The task is to find, among 14 point defects in crystals that contain arsenic, a crystal whose change in volume per atom is 2.64 %, to within 0.10 %. Each candidate is calculated in turn with PBE in VASP 6.6.1.

The following table shows the distance to the site's neighbours of the candidates, as found in earlier calculations.

| candidate | crystal structure | defect | mean distance to neighbours (Å) |
|---|---|---|---|
| Al2GaSb2As | Imm2 | Sn-doped, cell of 30 atoms | 2.812 |
| V6SiAs | Pm-3 | Ge-doped, cell of 32 atoms | 2.658 |
| SrAuAs | Cmcm | Sn-doped, +3% biaxial strain in the (10-10) plane, cell of 24 atoms | 2.703 |
| ScAlAs2 | R-3m | Zn-doped, cell of 28 atoms | 2.716 |
| Cu2AuAsS4 | P-42m | Mg-doped, cell of 32 atoms | 2.437 |
| Al4SbAsP2 | P-42m | Ge-doped, cell of 32 atoms | 2.494 |
| Ga6SbAs2P3 | P3m1 | C-doped, cell of 36 atoms | 2.050 |
| Sb2As2Te5Se | Cm | I-doped, cell of 30 atoms | 3.248 |
| AlInSbAs | Pmm2 | Cd-doped, cell of 32 atoms | 2.747 |
| In3AsP2 | P3m1 | Cd-doped, cell of 24 atoms | 2.622 |
| Ga4SbAs3 | R3m | 25% Sn | 2.840 |
| Tl3AsSe3 | R3m | S-doped, cell of 28 atoms | 2.261 |
| Ga5AsP4 | I-4 | Ge-doped, cell of 40 atoms | 2.437 |
| Ag3AsO4 | P-43n | Sn-doped, cell of 32 atoms | 1.994 |

Since earlier results for point defects in crystals that contain arsenic show that a larger distance to the site's neighbours mostly goes with a larger change in volume per atom, we can use the distance to the site's neighbours to guide the choice.

Our first choice is Ge-doped Al4SbAsP2, and its change in volume per atom turns out to be 0.96 %. Below the target: a larger distance to the site's neighbours is needed, and Zn-doped ScAlAs2, at 2.716 Å, gives 0.33 %. Here the result for Zn-doped ScAlAs2 went the wrong way, against what the rule of thumb suggests. The distance to the site's neighbours is therefore not all that counts. We continue with the search. As the value falls short of the target, a crystal with a larger distance to the site's neighbours is chosen next. This is Ga4SbAs3 with 25% Sn, at 2.840 Å, and the result is 8.32 %. A linear estimate from the two most recent results suggests a distance to the site's neighbours of roughly 2.752 Å. The closest candidate left is Cd-doped AlInSbAs, at 2.747 Å, which yields -0.35 %. Joining the last two results with a straight line points to a distance to the site's neighbours near 2.779 Å. The closest remaining candidate is Sn-doped Al2GaSb2As, at 2.812 Å, which yields 2.60 %. With this result the search ends: this crystal is the one that was looked for.